Among 9 crystals of space group Fmm2, one with a band gap of 3.5 eV, within 0.2 eV, was sought by calculating candidates in sequence with CP2K and PBE. The crystal structures were relaxed beforehand with a different method, r2SCAN. Below, each candidate is listed with its mean atomic mass, which is already known.

```
candidate,mean atomic mass (u)
Si3SnO8,28
TiSi3O8,22
Rb3NaH4,35
HfSi2SnO8,40
WMo3N4,66
HfSi3O8,33
Si3GeO8,24
Ag3W4,151
ZrSi3O8,25
```

For crystals of space group Fmm2, earlier results indicate that the band gap is mostly smaller where the mean atomic mass is higher. I chose the candidates accordingly. A first calculation for Rb3NaH4 gave 2.7 eV. To bring the value up, I chose TiSi3O8, whose mean atomic mass is lower at 22 u. Its result was 4.2 eV. From the last two results, a linear estimate pointed to a mean atomic mass of about 28 u. Among the remaining candidates, Si3SnO8 was closest, with 28 u, and its result was 3.6 eV. That places the crystal within the tolerance, and the search among the candidates ended there.